### Locating a prescribed band gap within crystals that contain indium

Which of 11 crystals that contain indium has a band gap of 1.513 eV, within 0.100 eV? The band gap is calculated for one candidate at a time with LAK in VASP 6.6.1. The calculations start from structures relaxed with another method, PBEsol.

The table below lists the mean atomic masses of the candidates, which are already known.

```
candidate   structure  mean atomic mass (u)
ScAl2InO6       P-3m1                 30.97
YSc3GaInN6         Cm                 41.03
Sr2InTlHg4       R-3m                162.10
In2GeSnO6          R3                 51.70
In4CuAuSn4         C2                119.46
InAgSe2         I-42d                 95.16
In2AsP          I-42d                 83.88
ScInN2           R-3m                 46.95
In6AsP5          C222                 76.56
YAl4InN6         P3m1                 32.97
In2PN            P3m1                 68.66
```

Among crystals that contain indium, a higher mean atomic mass has in earlier results mostly gone together with a smaller band gap. The search draws on this tendency.

1. We begin with ScInN2, which gives 2.536 eV.
2. Since the value is too high, the next candidate should have a higher mean atomic mass. For In6AsP5 (76.56 u), the result is 1.483 eV.

With this result the target is met within the tolerance. This crystal is the answer, and the search took two runs.